The task is to find, among 8 crystals that contain aluminium, a crystal with a band gap of 5.919 eV to within 0.200 eV. Each candidate is calculated in turn with PBE0@PBE in GPAW. The crystal structures used here had been relaxed beforehand with a different method, PBE. Each candidate's mean atomic mass, already known, appears in the table below.

| candidate | structure | mean atomic mass (u) |
|---|---|---|
| YAlO3 | C2/m | 32.78 |
| AlInAs2 | R3m | 72.91 |
| AlGaO3 | R3c | 28.94 |
| GaAlAs2 | Ima2 | 61.64 |
| AlH3O3 | P2_12_12_1 | 11.14 |
| Al6GaBN8 | P-42m | 22.16 |
| Al3GaIn2P6 | Cm | 47.18 |
| YTaNbAlO8 | P2 | 43.14 |

Among crystals that contain aluminium, a higher mean atomic mass has mostly gone with a smaller band gap in earlier results, which helped direct the search.

1. Starting with YAlO3, the calculated band gap is 6.528 eV.
2. This is too high, so a crystal with a higher mean atomic mass comes next: YTaNbAlO8, whose mean atomic mass is 43.14 u. It gives 6.012 eV.

That places it within the tolerance, and the search concludes after two runs.